**Finding the right share of As replaced by Bi for the density of states near the Fermi level of NiAsP (Pca2_1)**

Our aim was to tune the share of As replaced by Bi until the density of states near the Fermi level of NiAsP (Pca2_1) came within 0.010 states/eV per atom of 0.350 states/eV per atom. All runs were done in CP2K with PBEsol. The runs were limited to 0, 25, 50, 75 and 100 %, so no other settings were available to us.

At 75 %, the result is 0.404 states/eV per atom. This is higher than we want, and we need a second point to see which way to go. At 25 % we get 0.305 states/eV per atom. A linear estimate based on the last two runs gives about 48 %. We ran 50 %, as close to that as possible, and obtained 0.353 states/eV per atom. That lies within the tolerance of the target, so no more runs are needed.